Among 9 crystals that contain arsenic, we want one with a Debye temperature of 527.3 K, give or take 6.0 K. The calculations use PBEsol in GPAW 26.7.0 and treat one candidate per run. We start from the mean nearest-neighbour distance of the candidates, taken from earlier calculations and collected in the table below.

```
candidate     structure  mean nearest-neighbour distance (Å)
Ga5InAs6           P3m1                                2.480
GaAs               Pa-3                                2.440
TaAs          NiAs type                                2.610
Al4Sb2AsP         I-42m                                2.479
Zn3Al3As2PS3         Cm                                2.343
AlIn3As4           Pmm2                                2.544
B3BiSbAs           P3m1                                2.173
AlB2As3            Imm2                                2.137
TaAsP              C2/m                                2.536
```

In earlier results for crystals that contain arsenic, the Debye temperature has mostly been lower where the mean nearest-neighbour distance is larger, so the mean nearest-neighbour distance serves as a guide for picking candidates.

The search begins with AlIn3As4, whose Debye temperature is 265.1 K.

The target lies above this result, so the search continues with AlB2As3, which has a smaller mean nearest-neighbour distance of 2.137 Å. It yields 529.4 K.

Its result is within the tolerance, so the search stops here with this crystal as the answer.